The task is to find the pressure that brings the minimum direct gap of Cd3Br4F2 (I4/mmm) to 1.766 eV, within 0.040 eV, with PBE calculations in VASP. Calculations are available only at 0, 1.5, 3 and 4.5 GPa.

The search starts at 0 GPa, which gives 1.693 eV. The first run, at the extreme end of the available settings, gives a value below the target, so only the settings on one side remain. The next is 1.5 GPa, which gives 1.876 eV. Between the neighbouring settings 0 GPa and 1.5 GPa the value passes through the target of 1.766 eV, but neither result is within the tolerance. Of the two, 0 GPa comes closest, with 1.693 eV. Interpolating linearly, the target would be reached near 0.6 GPa.